The target is a longitudinal speed of sound of 4.99 km/s, with a tolerance of 0.10 km/s, and the candidates are 12 crystals of three elements. Their longitudinal speed of sound is calculated individually with PET-OMat-S in UPET. Values of the volume per atom are available for every candidate from prior calculations. They are given in the table.

| candidate | volume per atom (Å³) |
|---|---|
| Fe3Co2Pd (P4/mmm) | 12.28 |
| KLi6Sc (R-3m) | 27.67 |
| Ti2NiSi6 (I4/mmm) | 15.29 |
| Zr4HfN5 (I4/m) | 12.04 |
| CdHgS2 (R3m) | 26.55 |
| Gd2SiGe (Amm2) | 23.16 |
| OsAsP (P2_12_12) | 16.22 |
| GeSn2C (P-4m2) | 22.64 |
| In8AsN7 (Fmm2) | 17.40 |
| Ni2AuSn (Cmcm) | 14.85 |
| Al6CoNi2 (P-31m) | 13.75 |
| Co2Ni3Si10 (R-3m) | 13.01 |

In earlier results for crystals of three elements, the volume per atom and the longitudinal speed of sound mostly move in opposite directions, a larger volume per atom corresponding to a lower longitudinal speed of sound. This trend directs the search. The first candidate is Ti2NiSi6, whose longitudinal speed of sound comes out as 7.85 km/s. The result exceeds the target. The next candidate is therefore CdHgS2, whose volume per atom is larger at 26.55 Å³. Its result is 3.54 km/s. Joining the two most recent results by a straight line indicates a volume per atom of about 22.76 Å³. Among those left, GeSn2C (22.64 Å³) lies nearest and gives 4.28 km/s. By a linear estimate, the target corresponds to a volume per atom of about 18.89 Å³. The candidate nearest to this, In8AsN7 at 17.40 Å³, yields 5.06 km/s. This is the crystal that was looked for, and the search stops here.